### Finding the biaxial strain in the (001) plane that gives SiGeO4 (Cmmm) a chosen volume per atom

At what biaxial strain in the (001) plane does the volume per atom of SiGeO4 (Cmmm) come to 9.02 Å³, give or take 0.02 Å³? This search answers the question with PBE calculations run in VASP. Runs are available at -0.8, 0, +0.8 and +1.6 % and at no other settings.

The first run, at 0 %, gives 8.87 Å³. The value obtained so far is too low. Since stretching a crystal usually gives it more volume, the next run uses +0.8 %, which gives 8.97 Å³. The last step went the right way but not far enough, so the next run is at +1.6 %, further on. It gives 9.08 Å³. We therefore have to stop without a setting that meets the target. The results for +0.8 % and +1.6 % bracket the target of 9.02 Å³, but both miss the tolerance. +0.8 % comes closest, giving 8.97 Å³. A straight line between the two results crosses the target at about +1.16 %.